The goal is a lattice parameter a of 4.06 Å for InBSb2 (P3m1), give or take 0.02 Å. The question is what share of B replaced by Ga gets there. We use LDA calculations in SIESTA 5.4.2 to find out. Runs were possible at a fixed set of settings only. These were 0, 25, 50, 75 and 100 %.

At 50 %, the calculation gives 4.27 Å. That is too high. One run does not show which way to go, so we try 100 %. It gives 4.42 Å.

We went the wrong way. At 0 %, on the opposite side, the calculation gives 4.05 Å. The value is within the tolerance. No further runs are needed. The runs suggest, by interpolation, that 4.06 Å itself is reached at about 2.3 %.